We calculate the electron affinity of 11 films with (11-20) faces one by one with PBEsol in Quantum ESPRESSO until one reaches 3.48 eV within 0.10 eV. The candidates and their band gaps, known from earlier calculations, appear in the table.

\begin{tabular}{lrrr}
\hline
candidate & crystal structure & film & band gap (eV) \\
\hline
Al5As4P(11-20) & R3m & 6.0 Å & 0.244 \\
GaInBiSb(11-20) & R3m & 4.5 Å & 0.876 \\
ZnTe(11-20) & P6\_422 & 7.8 Å & 0.579 \\
Si3Ge(11-20) & R3m & 7.8 Å, H-capped & 1.091 \\
Ga2SbP(11-20) & P3m1 & 8.1 Å & 1.026 \\
LaYO3(11-20) & P-3m1 & 3.8 Å & 2.840 \\
CaScTlN2(11-20) & R3m & 5.1 Å & 1.171 \\
Ca2IN(11-20) & R-3m & 7.5 Å & 1.391 \\
GaInSbP(11-20) & R3m & 6.4 Å & 0.245 \\
HgPbTeS(11-20) & R3m & 9.6 Å & 1.117 \\
MgCd2S3(11-20) & P3m1 & 8.2 Å & 2.092 \\
\hline
\end{tabular}

Among films with (11-20) faces, a larger band gap mostly goes with a smaller electron affinity, according to earlier results. The search uses this to pick candidates.

First we calculate ZnTe(11-20) and obtain 3.81 eV.

To bring the value down, we take GaInBiSb(11-20), a crystal with a larger band gap of 0.876 eV. The result is 3.78 eV.

We are above the target and move to a larger band gap: Si3Ge(11-20), at 1.091 eV, yields 3.54 eV.

This crystal is the one the search looks for, so it ends here.